**Target density of YB2 (P6/mmm): scan over pressure**

The task was to find the pressure at which the density of YB2 (P6/mmm) reached 5.506 g/cm³, within 0.020 g/cm³. This was answered with calculations using PBEsol in VASP 6.6.1. Runs were limited to 0, 4, 8 and 12 GPa, and the answer was sought among these settings only.

The first run, at 0 GPa, gave 5.176 g/cm³. Because pressure raises the density, a value that was too low pointed towards 8 GPa. The run at 8 GPa gave 5.401 g/cm³. From the last two runs, a linear estimate placed the target near 11.7 GPa. We used the closest available setting, 12 GPa, and obtained 5.506 g/cm³. That met the target: at 12 GPa, the result was 5.506 g/cm³, after three runs in total.